Which of 14 crystals of space group Immm that contain nitrogen has a maximum zone-centre phonon frequency without LO shift of 558.9 cm⁻¹, within 5.0 cm⁻¹? The maximum zone-centre phonon frequency without LO shift was calculated for one candidate at a time with r2SCAN in VASP. Values of the mean nearest-neighbour distance from earlier calculations are available for all candidates and are shown in the table.

| candidate | mean nearest-neighbour distance (Å) |
|---|---|
| Sc2GaN3 | 2.18 |
| Y2Sc3N5 | 2.30 |
| Y2Ga3N5 | 2.18 |
| ScAl2N3 | 2.04 |
| YAl2N3 | 2.06 |
| Al2GaN3 | 2.03 |
| GaIn2N3 | 2.21 |
| LuSc2N3 | 2.27 |
| Sc2AlN3 | 2.13 |
| ScIn2N3 | 2.29 |
| YGa2N3 | 2.13 |
| Sc3In2N5 | 2.26 |
| Y2ScN3 | 2.35 |
| YSc2N3 | 2.27 |

For crystals of space group Immm that contain nitrogen, earlier results indicate that the maximum zone-centre phonon frequency without LO shift is mostly lower where the mean nearest-neighbour distance is larger. The choice of candidates follows this tendency.

1. The value obtained for YAl2N3, the starting candidate, is 671.5 cm⁻¹.
2. The next candidate is YSc2N3, selected for its larger mean nearest-neighbour distance of 2.27 Å, since the previous value was too high. Its result is 555.9 cm⁻¹.

This is the crystal that was looked for, and the search concludes after two runs.